The task is to find, among 11 crystals of space group Cmmm, one whose volume per atom is 10.52 Å³ within 0.20 Å³. The volume per atom comes from BEEF-vdW calculations in VASP, run for one candidate at a time.

Every candidate has a known mean atomic mass, shown in the following table.

| candidate | mean atomic mass (u) |
|---|---|
| BaSrO4 | 48.16 |
| SrCo2O3 | 42.25 |
| IrW | 188.03 |
| RuSiO4 | 32.19 |
| RuWO4 | 58.15 |
| Ta2O5 | 63.13 |
| KTaO3 | 53.61 |
| RuGeO4 | 39.62 |
| VIr | 121.58 |
| SrCu2O3 | 43.78 |
| SrNi2O3 | 42.17 |

Among crystals of space group Cmmm, a higher mean atomic mass has mostly gone with a larger volume per atom in earlier results, so the next candidate is chosen accordingly.

First up is SrCo2O3. Its volume per atom comes out at 13.55 Å³.

That is too high, so the next pick has a lower mean atomic mass: RuSiO4, with 32.19 u. It gives 9.42 Å³.

A straight line through the last two results puts the target at a mean atomic mass of about 34.87 u. Of the remaining candidates, RuGeO4 comes closest with 39.62 u, and it gives 10.46 Å³.

That result is within the tolerance of the target, so this is the crystal the search was after.